# La2O3 (P-3m1): finding the biaxial strain in the (0001) plane that gives the wanted strain normal to the plane

At which biaxial strain in the (0001) plane does the strain normal to the plane of La2O3 (P-3m1) reach -1.96 %, within 0.40 %? I answered this with PBEsol calculations in the unnamed plane-wave code. The only settings available for runs are -3, -1.5, +1.5 and +3 %.

I began with +3 % and got -3.97 %.

The result so far is too low. Since a crystal that is stretched in a plane usually gets thinner across it, I moved to +1.5 %, which gives -1.96 %.

The target of -1.96 % is met within the tolerance, and the search stops.